The question was which share of Ba replaced by Na gave CsBa2 (P6_3/mmc) a volume per atom of 60.630 Å³, within 1.000 Å³. It was answered with calculations using LDA in VASP 6.6.1. The set of settings at which runs could be made was restricted to 0, 37.5, 62.5, 87.5 and 100 %.

The search began at 62.5 %, which gave 55.431 Å³.

As the value fell short of the target and one run could not show the direction, a second run was made at 37.5 %. It returned 59.974 Å³. This met the tolerance, and no further runs were needed. In total, two runs were made.